We search 15 crystals of space group R-3m that contain silver for a Debye temperature of 312.04 K, with a tolerance of 6.00 K. Candidates are calculated one by one using MACE-MPA-0 in MACE. Known values of the volume per atom from earlier calculations are given for all candidates in the table below.

```
candidate   volume per atom (Å³)
Co2Ag3                    15.326
Nb2Co3Ag                  14.064
Co3AgW2                   13.326
Li4AlAgAu2                15.163
Y4GaAgHg2                 24.767
Ta2Co3Ag                  13.938
CoAg3                     16.387
AgMo                      16.457
AgAsS2                    19.341
CuAg                      15.244
NiAg                      14.530
Al2NiAg                   14.634
NiAgPt2                   15.000
AgW3                      15.966
Ag2ICl                    25.604
```

The search is guided by earlier results for crystals of space group R-3m that contain silver: where the volume per atom is larger, the Debye temperature is mostly lower.

Starting with Co2Ag3, we get 277.66 K. The result falls short of the target. We pick a crystal with a smaller volume per atom, Ta2Co3Ag at 13.938 Å³, and obtain 325.35 K. The last two results, joined by a straight line, point to a volume per atom near 14.325 Å³. Running NiAg, whose volume per atom of 14.530 Å³ is the nearest among those left, gives 308.24 K. With this result the target of 312.04 K is met, and the search among the crystals is complete.